Which of 10 crystals of space group F-43m has a minimum direct gap of 2.3 eV, within 0.1 eV? We calculate the minimum direct gap for one candidate at a time with LAK in VASP 6.6.1. The structures used here come from an earlier relaxation with PBE. For all candidates, the mean atomic mass is known in advance:

```
candidate   mean atomic mass (u)
RbIO4                      46.06
HfSiO4                     45.10
HgSO4                      49.44
Mg4SiSnO8                  26.57
Cd4SiSnO8                  51.74
KIO4                       38.33
BaSrMgWO6                  52.91
ZnSO4                      26.91
MgZnIn4O8                  48.35
BaSrMgTeO6                 47.28
```

In earlier results for crystals of space group F-43m, the mean atomic mass and the minimum direct gap mostly move in opposite directions. A higher mean atomic mass points to a smaller minimum direct gap. This guides the search.

Candidate 1 is ZnSO4, with a result of 4.9 eV.

The result is above the target. Next is MgZnIn4O8, whose mean atomic mass is higher, at 48.35 u. It gives 2.3 eV.

The search is complete. This is the crystal it was looking for.